To find a shear modulus of 17 GPa, within 4 GPa, among 9 crystals of space group P31m, we evaluate the candidates one at a time with PET-MAD-S 1.6 in UPET. The following table reports the mean nearest-neighbour distance of each candidate as known from earlier calculations.

| candidate | mean nearest-neighbour distance (Å) |
|---|---|
| Al5GaN6 | 1.89 |
| Zr3Hf3C5N | 2.31 |
| Mg3Cd3Te2SeS3 | 2.54 |
| Mg3Zn6Cd3Se11S | 2.49 |
| GaIn2Cu3Se3S3 | 2.37 |
| HfSn5C6 | 2.18 |
| Al5GaP6 | 2.37 |
| Al5GaSb6 | 2.67 |
| Al5GaAs6 | 2.46 |

The choice follows a trend from earlier results for crystals of space group P31m: those with a larger mean nearest-neighbour distance mostly have a lower shear modulus.

A calculation for Al5GaAs6, the first candidate, yields 40 GPa.

That is too high, so the next candidate has a larger mean nearest-neighbour distance: Mg3Cd3Te2SeS3, at 2.54 Å. It gives 16 GPa.

This meets the target of 17 GPa, so this crystal is the one sought.